Which of 8 crystals of the WC type that contain platinum has a lattice parameter a of 2.7526 Å, within 0.0030 Å? The lattice parameter a is calculated with MACE-MPA-0 in MACE, one candidate at a time. The candidates and their known mean atomic masses are listed here.

| candidate | mean atomic mass (u) |
|---|---|
| PtRu | 148.07 |
| LiPt | 101.01 |
| NiPt | 126.89 |
| AuPt | 196.03 |
| CoPt | 127.01 |
| CuPt | 129.31 |
| AgPt | 151.48 |
| FePt | 125.46 |

For crystals of the WC type that contain platinum, earlier results indicate that the lattice parameter a is mostly larger where the mean atomic mass is higher. This serves as a guide.

The search starts with NiPt, which gives 2.7157 Å. A value below the target calls for a higher mean atomic mass. The choice is PtRu, whose mean atomic mass is 148.07 u, and its result is 2.7550 Å. This is the crystal sought. The search ends after two runs.